Using VASP with r2SCAN, we calculate the minimum direct gap of 14 crystals of three elements one at a time until one comes within 0.100 eV of 3.677 eV.

Each candidate's formation energy has been calculated before, and the values are gathered here.

```
candidate           formation energy (eV/atom)
CuBiBr4 (R-3m)                           -0.53
LaCO (C2/m)                              -2.21
Mg4Zn3O7 (C2/m)                          -2.41
Li2SnO3 (Cmc2_1)                         -1.97
ScAl3C3 (P6_3/mmc)                       -0.56
NbCuS3 (C2/m)                            -0.69
K2GeBr6 (Fm-3m)                          -1.34
Ag3PO4 (R3c)                             -1.26
LiAsSe2 (C2/m)                           -0.63
Hf2CN4 (P-3m1)                           -1.39
Li6MoO6 (R-3)                            -2.19
Ge2Se3S (C2)                             -0.33
HfSiSe4 (I4_1/amd)                       -0.85
Mg2PbS3 (P-3m1)                          -1.29
```

For crystals of three elements, a higher formation energy has mostly gone along with a smaller minimum direct gap in earlier results. That trend guides which candidate to try.

1. Our first calculation, for NbCuS3, yields 0.471 eV.
2. That is too low, so we turn to a crystal with a lower formation energy: Mg4Zn3O7, whose formation energy is -2.41 eV/atom. It gives 3.657 eV.

This crystal fits the target of 3.677 eV, which ends the search.